**Search among crystals that contain phosphorus for a target Young's modulus**

Among 11 crystals that contain phosphorus, one with a Young's modulus of 78.63 GPa is sought. The tolerance is 0.90 GPa. Calculations use GFN1-xTB in tblite and cover one candidate per run. Known values of the volume per atom from earlier calculations are listed for all candidates.

| candidate | volume per atom (Å³) |
|---|---|
| Al2In3P5 (I-4m2) | 24.4 |
| Al12SbAsP10 (Amm2) | 21.7 |
| Ga3SbAs3P (Pm) | 22.9 |
| Ga7SbAs5P (R3m) | 24.5 |
| Ga2In3P5 (R3m) | 24.6 |
| Al2Ga3InP6 (P1) | 22.5 |
| Al7SbAs2P4 (Cm) | 21.8 |
| Al3BAs2P2 (P3m1) | 19.2 |
| AlGa2In2AsP4 (Cm) | 23.5 |
| Al4As2PN (I-4) | 18.6 |
| AlGa2P3 (I-4m2) | 22.1 |

For crystals that contain phosphorus, earlier results link the volume per atom to the Young's modulus. A larger volume per atom mostly means a lower Young's modulus. Candidates are chosen accordingly.

The search starts with Al7SbAs2P4. The calculated Young's modulus is 83.13 GPa. The last result is too high. A crystal with a larger volume per atom is next. This is Ga3SbAs3P, with a volume per atom of 22.9 Å³. It gives 79.11 GPa. This crystal matches the target of 78.63 GPa. The search is complete after two runs.